Calculations with PET-OMat-S in UPET 0.3.1 are used to find, among 10 crystals of three elements, one with a minimum optical phonon frequency of 24.93 cm⁻¹ within 3.00 cm⁻¹. Each calculation treats a single candidate. The bulk modulus of each candidate is known from earlier calculations and is listed in the following table.

| candidate | structure | bulk modulus (GPa) |
|---|---|---|
| Co2NiPt | C2/m | 187 |
| HfTi4N5 | Immm | 262 |
| FeCo3Ni | R3m | 171 |
| ZnCdP4 | F222 | 47 |
| Cr3Mo3Pb2 | R32 | 117 |
| Si5Ge6Sn | Pm | 65 |
| AlCo6P4 | P-6m2 | 206 |
| AlCo2Ni | P2_1/m | 160 |
| ZnHg2Te3 | Imm2 | 35 |
| CuAgIr | P3m1 | 174 |

Among crystals of three elements, a higher bulk modulus has mostly gone with a higher minimum optical phonon frequency in earlier results, and the choice is made accordingly.

AlCo2Ni is calculated first and gives 129.47 cm⁻¹. This is too high, so a crystal with a lower bulk modulus is taken next: ZnHg2Te3, with a bulk modulus of 35 GPa. It gives 24.82 cm⁻¹. This is the crystal that was looked for, and the search stops here.